Which of the crystals of four elements has the required maximum zone-centre phonon frequency without LO shift?

Among 12 crystals of four elements, which one has a maximum zone-centre phonon frequency without LO shift equal to 506.0 cm⁻¹, to within 20.0 cm⁻¹? We answer this by calculating the maximum zone-centre phonon frequency without LO shift of candidates in turn, using r2SCAN in the unnamed code.

Each candidate's mean atomic mass is available in advance, and the values are set out below.

\begin{tabular}{lrr}
\hline
candidate & structure & mean atomic mass (u) \\
\hline
AlCu2BS4 & I-4 & 36.6 \\
Sr2Ca2As2O & Imm2 & 60.2 \\
MgPb3Te2Se2 & R3m & 132.4 \\
ZnCdHgTe3 & Imm2 & 126.9 \\
Mg2GaAgTe4 & I-42m & 92.1 \\
NbMnAlCo & F-43m & 58.4 \\
Rb2TaNbO6 & P4/mmm & 54.1 \\
TiNb2MoN4 & P3m1 & 48.2 \\
Ba2ZrPbO6 & Fm-3m & 66.9 \\
ZrHfAsC & P3m1 & 89.2 \\
Al3GaInP5 & R3m & 42.0 \\
HfZnGa2N4 & I-42m & 54.9 \\
\hline
\end{tabular}

Among crystals of four elements, a higher mean atomic mass has mostly gone with a lower maximum zone-centre phonon frequency without LO shift in earlier results, and this guides which candidate to try.

Take Rb2TaNbO6 first. Its calculated maximum zone-centre phonon frequency without LO shift is 766.6 cm⁻¹. Too high, so a higher mean atomic mass is wanted. We take Mg2GaAgTe4 (92.1 u), which yields 259.4 cm⁻¹. A straight line through the last two results puts the target at a mean atomic mass of about 73.6 u. Of the candidates left, Ba2ZrPbO6 (66.9 u) comes nearest, and it gives 750.1 cm⁻¹. From a linear estimate, a mean atomic mass of about 79.4 u should hit the target. Of the remaining crystals, ZrHfAsC is closest at 89.2 u, and its result is 497.8 cm⁻¹. That matches the target of 506.0 cm⁻¹, so this crystal is the one sought.